Calculations with PBE in VASP are used to find, among 13 crystals of space group Cmm2, one whose Young's modulus equals 60.8 GPa within 10.0 GPa. One candidate is calculated at a time.

Each candidate's mean nearest-neighbour distance has already been calculated. The values are given in the table below.

```
candidate      mean nearest-neighbour distance (Å)
MgZn2CdTe2Se2                                 2.60
Ga2In2AsP3                                    2.47
Ga2In2SbP3                                    2.50
SrZrAg2Se4                                    2.69
Hf2SiSnO8                                     1.93
CdHg3Te2Se2                                   2.76
Al3InSb2As2                                   2.59
Zn3CdTe2Se2                                   2.58
SiGeSn2O8                                     1.89
BaZrAg2Te4                                    2.85
SiGe2SnO8                                     1.87
Sc2Al3In3N8                                   2.02
ZnCd3Te2Se2                                   2.64
```

Earlier results for crystals of space group Cmm2 show that those with a larger mean nearest-neighbour distance mostly have a lower Young's modulus. This guides the choice of the next candidate.

1. The first candidate is SrZrAg2Se4, with a Young's modulus of 29.1 GPa.
2. Too low, so the search moves to a smaller mean nearest-neighbour distance. Zn3CdTe2Se2, with 2.58 Å, gives 55.0 GPa.

This crystal is the one that was sought, and the search ends here.